Finding the strain along [1-100] under uniaxial stress that gives GaInP2 (P3m1) the wanted minimum direct gap

I searched for the strain along [1-100] under uniaxial stress that gave GaInP2 (P3m1) a minimum direct gap of 0.489 eV within 0.004 eV, calculating each setting with PBE in VASP. The calculations could only be run at -3, -2, -1 and 0 %.

I started at 0 %, which gave 0.574 eV.
The result from the first run, made at an end setting, was too high. Because no setting existed past that end, the search could only continue in one direction, and -2 % gave 0.520 eV.
A linear estimate from the previous two points gave about -3.1 %. I ran the nearest available setting, -3 %, which gave 0.486 eV.
The result was within the tolerance, which ended the search after three runs.